**Search over share of N replaced by C for a prescribed bulk modulus of ZrN (rock salt)**

The question is at which share of N replaced by C the bulk modulus of ZrN (rock salt) equals 238.36 GPa, to within 1.00 GPa. It is answered by PBE calculations carried out in the unnamed plane-wave code. Runs are available only at the following settings: 0, 25, 50, 75 and 100 %.

The initial calculation at 75 % yields 231.26 GPa. This is below the target. One run does not show in which direction to move, so a second run is made at 100 %. It gives 223.24 GPa. Assuming a linear dependence between the last two runs gives 53 %. The closest setting available, 50 %, yields 237.87 GPa. The search is terminated: the tolerance is satisfied after three runs.